### A search over crystals that contain antimony for a chosen minimum optical phonon frequency

In this exercise we look among 11 crystals that contain antimony for one with a minimum optical phonon frequency of 72.0 cm⁻¹, within 3.0 cm⁻¹. The minimum optical phonon frequency is calculated for one candidate at a time with PBE in VASP. The following table shows the bulk modulus for each candidate, as obtained in earlier calculations.

<table>
<tr><th>candidate</th><th>structure</th><th>bulk modulus (GPa)</th></tr>
<tr><td>ScAlSb2</td><td>R3m</td><td>42.84</td></tr>
<tr><td>Al3Sb2As</td><td>I-4m2</td><td>54.25</td></tr>
<tr><td>BaIn2SbP</td><td>P6_3mc</td><td>37.13</td></tr>
<tr><td>Al4SbAs3</td><td>R3m</td><td>61.28</td></tr>
<tr><td>ZnInNiSb</td><td>P3m1</td><td>71.34</td></tr>
<tr><td>In3SbAsP</td><td>Imm2</td><td>46.72</td></tr>
<tr><td>Al3BiSb2</td><td>I-4m2</td><td>45.78</td></tr>
<tr><td>Ba2AlSbO6</td><td>P4/mmm</td><td>134.57</td></tr>
<tr><td>AlGaIn2Sb4</td><td>Pmm2</td><td>41.44</td></tr>
<tr><td>Al4GaInSb6</td><td>P3m1</td><td>46.45</td></tr>
<tr><td>Al3SbAs2</td><td>I-4m2</td><td>60.17</td></tr>
</table>

Among crystals that contain antimony, earlier results show that the minimum optical phonon frequency is mostly higher when the bulk modulus is higher, which gives us a sensible order in which to test the candidates.

Our first choice is ZnInNiSb. Its minimum optical phonon frequency is 109.0 cm⁻¹. Because the value is above the target, we look for a lower bulk modulus and take BaIn2SbP (37.13 GPa). Its result is 29.4 cm⁻¹. A straight line through the last two results puts the target at a bulk modulus of about 55.44 GPa. Of the candidates left, Al3Sb2As is closest, at 54.25 GPa. It gives 62.3 cm⁻¹. A straight line through the last two results puts the target at a bulk modulus of about 59.30 GPa. Nearest remaining: Al3SbAs2 (60.17 GPa), which gives 71.1 cm⁻¹. The search among the crystals is complete, since this one meets the target of 72.0 cm⁻¹.